The aim is to find the share of Y replaced by Lu at which the lattice parameter a of Y2Mg (R32) reaches 5.76 Å, within 0.01 Å. Calculations with PBEsol in VASP 6.6.1 are used. Results can be obtained for 0, 25, 50, 75 and 100 %, but not for intermediate or other settings.

The run at 50 % comes first and gives 5.85 Å.

The value is too high. With a single run the direction is unclear, so a second run is made at 100 %. It gives 5.76 Å. This lies within the tolerance, and the search is complete.